## The maximum atomic spin moment of crystals of space group I-43m: locating a target value

We have 14 crystals of space group I-43m. We look for one with a maximum atomic spin moment of 3.0 μB, within 0.2 μB. Each candidate is calculated separately with PBE+U, using VASP 6.6.1. Earlier calculations give the volume per atom of each candidate. They are listed below.

| candidate | volume per atom (Å³) |
|---|---|
| Eu3Al4Ni4 | 19.45 |
| Gd4ScRu24 | 15.84 |
| Mn3As4O6F6 | 15.74 |
| K3CrO3 | 22.50 |
| Eu4LuHg24 | 26.96 |
| Eu6Ag6As17 | 24.64 |
| Na10EuPb12 | 33.88 |
| Mn3Bi4O6F6 | 17.01 |
| Na10GdSn12 | 31.30 |
| Ca4Cr6O13 | 16.83 |
| Eu3In4Ir4 | 25.01 |
| Eu3Ir4Sn4 | 24.56 |
| Co4B6O13 | 9.31 |
| Ga4Ni3O6F6 | 14.43 |

To choose, we look at earlier results for crystals of space group I-43m. There, a larger maximum atomic spin moment mostly goes with a larger volume per atom.

For Mn3Bi4O6F6, the first candidate, we get 4.6 μB.

Too high. We move to a smaller volume per atom and choose Co4B6O13 (9.31 Å³). This gives 2.7 μB.

The value is below the target. The next candidate should have a larger volume per atom. We take Ga4Ni3O6F6, whose volume per atom is 14.43 Å³. The result is 1.8 μB.

For Ga4Ni3O6F6 the value moved the wrong way. The rule of thumb fails here. The volume per atom alone does not decide the result. We continue. We are too low. A crystal with a larger volume per atom should help. Ca4Cr6O13 has 16.83 Å³ and gives 3.0 μB.

This crystal is the one we were looking for.